The target is an effective electron mass of 0.376 mₑ, within 0.030 mₑ, among 11 crystals that contain lanthanum. Calculations with PBEsol in CP2K 2026.2 were done for one candidate at a time. Values of the band gap from earlier calculations are available for all the candidates and are listed in the table.

| candidate | band gap (eV) |
|---|---|
| LaCuS2 (P2_1/c) | 1.03 |
| NaLaTiO4 (I4mm) | 2.18 |
| La2Ti3MnO10 (I-4m2) | 0.40 |
| La2YScO6 (P4/mmm) | 1.67 |
| NaLaHf2O6 (Imm2) | 4.06 |
| LaYTa2O8 (P2) | 3.93 |
| La2LuAlO6 (C2/m) | 3.59 |
| LaYGa2O6 (P4/mmm) | 2.86 |
| La2HS2F (P-6m2) | 1.72 |
| LaTiAlGeO6 (F-43m) | 2.54 |
| La4Zr2HfO12 (R-3) | 4.09 |

Previous results indicate that, for crystals that contain lanthanum, those with a larger band gap tend to have a larger effective electron mass as well. I used this to select the candidates.

For the first candidate, La2LuAlO6, the effective electron mass is 0.822 mₑ.

The value is above the target, so the next candidate has a smaller band gap. This is NaLaTiO4 (2.18 eV), which gives 0.670 mₑ.

Since the result is too high, I moved to LaCuS2, whose band gap is smaller at 1.03 eV, and this gives 0.393 mₑ.

Since this is within the tolerance, the search ended here with the crystal that was being looked for, having needed three runs.